Finding the strain along [1-100] under uniaxial stress at which ZrHfN2 (P-6m2) reaches the wanted transverse strain

Goal: the strain along [1-100] under uniaxial stress at which the transverse strain of ZrHfN2 (P-6m2) reaches 0.291 %, within 0.040 %. Calculations with PBEsol in VASP answer this. Calculations can be run at -1.6, -0.8, +0.8 and +1.6 % and at no other settings.

The first run, at +0.8 %, gives −0.172 %. So far the result is too low, and a crystal that is stretched in one direction usually shrinks across it. The search therefore moves to −0.8 %, giving 0.173 %. A straight line through the last two results meets the target at about −1.35 %, so we run at the nearest available setting, −1.6 %, and get 0.358 %. The target of 0.291 % lies between the results for −1.6 % and −0.8 %, which are neighbouring settings, but neither result is within tolerance. The closest is −1.6 %, with 0.358 %. A straight line between the two results reaches the target at about −1.31 %.